For MnIrSb (half-Heusler) we are looking for the biaxial strain in the (111) plane that gives a density of 10.940 g/cm³, with a tolerance of 0.010 g/cm³. The calculations use PBEsol in VASP 6.6.1. Keep in mind that runs are possible only at 0, +0.75, +1.5 and +2.25 %, and at no other setting.

At 0 %, our first calculation comes out at 11.175 g/cm³. The result is too high. It helps to recall that stretching a crystal usually lowers its density. Following that, we try +1.5 %, which gives 11.019 g/cm³. A straight line through the last two runs reaches the target at about +2.26 %. The nearest setting we can use is +2.25 %, and it gives 10.941 g/cm³. That falls within the tolerance, so we are done.